Question: what strain along [111] under uniaxial stress gives AlN (rock salt) a mean nearest-neighbour distance of 2.033 Å, within 0.001 Å? The runs below use PBEsol+D3 as implemented in SIESTA 5.4.2. Runs are available at -1, 0, +1 and +2 % and at no other settings.

My first run is at 0 %. It gives 2.020 Å.

The value so far is too low. Since stretching a crystal usually moves its atoms apart, I moved to +2 %, which gives 2.032 Å.

That is within the tolerance, so the search ends here.